It is to be determined at which strain along the line at right angles to a shortest lattice vector under uniaxial stress the electron affinity of SnSeS (single layer) reaches 5.730 eV, within 0.007 eV. This is answered by calculations with LDA in GPAW. Prior to these calculations, all structures were relaxed with PBE. No setting other than 0, +0.75, +1.5 and +2.25 % can be used in a run.

The search is started at 0 %, where 5.640 eV is found.

With the first run made at a limit of the range and its value too low, settings on only one side are left for consideration. +1.5 % is selected next. The result is 5.709 eV.

The last two runs are joined by a straight line, which meets the target at roughly +1.96 %. A run at +2.25 %, the nearest available setting, yields 5.742 eV.

A setting within the tolerance is not found. The results for the adjacent settings +1.5 % and +2.25 % lie on either side of the target of 5.730 eV, each outside the tolerance. Of the two, +2.25 % is closer, at 5.742 eV. The target is estimated to be reached at about +1.98 % by a straight line between them.